The aim here is to find the biaxial strain in the (0001) plane at which ScGaIn2O6 (R3) has a band gap of 2.16 eV, within 0.01 eV, using PBEsol calculations in VASP 6.6.1. Calculations can be carried out only at -0.75, 0, +0.75 and +1.5 %, so any answer is restricted to these settings.

We start at +0.75 %, which gives 2.25 eV. The value is above the target. With only one point, the direction is not yet known, so the next run is at -0.75 %, giving 2.40 eV. The last two runs, joined by a straight line, point to about +1.65 %. Running at the nearest available setting, +1.5 %, gives 2.16 eV. The result is close enough to 2.16 eV, and the search stops here after three runs.